At which biaxial strain in the (001) plane does the density of MgF2 (rutile) reach 3.24 g/cm³, within 0.01 g/cm³? We answer this with PET-OMAD-S calculations in UPET 0.3.1. We can only run the calculations at -3.6, -2.4, -1.2 and 0 %.

The first run, at 0 %, gives 3.14 g/cm³. The value so far is too low. Since stretching a crystal usually lowers its density, we move to -1.2 %, which gives 3.19 g/cm³. Following a straight line through the two latest results, the target should lie near -2.4 %. The run at -2.4 %, the nearest setting, gives 3.24 g/cm³. The value lies within the tolerance of the target, so no further runs are needed.